Among 13 crystals of the Cu3Au type, I looked for one with a bulk modulus of 179.7 GPa within 8.0 GPa, calculating the bulk modulus with LDA in GPAW for one candidate at a time. The following table gives the previously calculated mean nearest-neighbour distance for each candidate.

| candidate | mean nearest-neighbour distance (Å) |
|---|---|
| Pd3Pb | 2.83 |
| Al3Rh | 2.70 |
| InAg3 | 2.89 |
| Pd3Ru | 2.70 |
| NiW3 | 2.71 |
| Mg3Ni | 2.85 |
| AgPt3 | 2.76 |
| TiRh3 | 2.67 |
| Zn3Sn | 2.87 |
| CuAu3 | 2.80 |
| Ag3Bi | 2.99 |
| AgMo3 | 2.77 |
| Ag3Au | 2.84 |

For crystals of the Cu3Au type, previous results indicate that the bulk modulus is mostly lower when the mean nearest-neighbour distance is larger. This guided my selection.

1. My first calculation was for Pd3Ru, giving 258.9 GPa.
2. The value exceeds the target. I therefore chose a candidate with a larger mean nearest-neighbour distance, namely CuAu3 (2.80 Å), and obtained 192.2 GPa.
3. A linear estimate from the last two results places the target near a mean nearest-neighbour distance of 2.82 Å. The nearest remaining candidate is Pd3Pb, with 2.83 Å, which gave 177.1 GPa.

With this result inside the tolerance, I identified this crystal as the one sought.